# Matching a target change in volume per atom within point defects in crystals that contain sulfur

The task is to find, among 10 point defects in crystals that contain sulfur, one with a change in volume per atom of -0.9 %, to within 0.1 %. Each candidate needs its own PBE+D3(BJ) calculation in VASP. Previous calculations supply the distance to the site's neighbours of all candidates, listed below.

```
candidate  crystal structure                      defect  mean distance to neighbours (Å)
Sn2Se3S                 P2/m                    12.5% Sb                             2.71
HfSn4S10               P-3m1                    3.33% Sb                             2.92
WSeS                   P-6m2   V-doped, cell of 36 atoms                             2.47
WS2                 P6_3/mmc   V-doped, cell of 24 atoms                             2.35
WMo3Se4S4               P3m1                      25% As                             2.57
VW3Se4S4               P-6m2                     8.33% I                             2.75
Al4TeSe2S               P3m1  Cl-doped, cell of 32 atoms                             2.62
Hf3Se5S                 P3m1                       5% As                             2.65
Ga3InSeS3               P3m1  As-doped, cell of 32 atoms                             2.40
NbWSe2S2               P-6m2   F-doped, cell of 24 atoms                             2.29
```

We pick candidates with a simple rule that holds for point defects in crystals that contain sulfur: a larger distance to the site's neighbours usually comes with a larger change in volume per atom.

For VW3Se4S4 with 8.33% I, the first candidate, you obtain 0.6 %. That is too high, so the next candidate has a smaller distance to the site's neighbours: V-doped WS2, with 2.35 Å. It gives -1.1 %. A straight line through the two latest results reaches the target at a distance to the site's neighbours of about 2.40 Å. The best match left is As-doped Ga3InSeS3 (2.40 Å), and it yields -0.9 %. The value is close enough to -0.9 %, so this crystal is the answer.